Crystals that contain aluminium: looking for a chosen bulk modulus

We look for a crystal with a bulk modulus of 138.7 GPa, give or take 4.0 GPa, among 10 crystals that contain aluminium. The bulk modulus is computed for one candidate after another, with SevenNet-l3i5+D3(BJ) in SevenNet.

From earlier calculations, the volume per atom is already known for every candidate:

| candidate | structure | volume per atom (Å³) |
|---|---|---|
| Ca4Al6SO12 | I-43m | 16.050 |
| AlIn3As4 | P3m1 | 27.075 |
| Al2CS | R3m | 15.223 |
| AlIn2N3 | P3m1 | 13.950 |
| Al5Ga2InSb4As4 | P1 | 26.858 |
| YSc2AlO6 | P-6m2 | 12.361 |
| AlInAs2 | I-42d | 25.616 |
| AlIn3Sb4 | Cm | 33.451 |
| YAlN2 | P3m1 | 14.212 |
| LaScAl2O6 | P-3m1 | 11.777 |

In earlier results for crystals that contain aluminium, the ones whose volume per atom is larger mostly have a bulk modulus that is lower, so the volume per atom is a useful guide here. We start with YSc2AlO6, which gives a bulk modulus of 165.4 GPa. Being too high, this points towards a larger volume per atom. The candidate Ca4Al6SO12, with a volume per atom of 16.050 Å³, gives 92.0 GPa. Following a straight line through the two latest results, we aim for a volume per atom of about 13.703 Å³. That points to AlIn2N3 (13.950 Å³), which gives 144.3 GPa. A straight line through the last two results puts the target at a volume per atom of about 14.175 Å³. Of the candidates left, YAlN2 comes nearest (14.212 Å³), and it gives 138.3 GPa. So this is the one, and no further candidates need checking.